Finding the biaxial strain in the (001) plane that gives K2PtCl6 (Fm-3m) a chosen density

This page records a search for the biaxial strain in the (001) plane at which the density of K2PtCl6 (Fm-3m) comes to 3.607 g/cm³, with a tolerance of 0.005 g/cm³. All runs use PBEsol in Quantum ESPRESSO 7.5. Any answer must be taken from the settings that can actually be run, which are -2.25, -1.5, -0.75 and 0 %.

A first calculation at 0 % yields 3.546 g/cm³. As stretching a crystal usually lowers its density, and the result so far is too low, -0.75 % is tried next. It yields 3.576 g/cm³. Drawing a straight line through the last two results puts the target at roughly -1.52 %. We therefore run at -1.5 %, the closest setting available, and get 3.606 g/cm³. The result lies within the tolerance, which ends the search after three runs.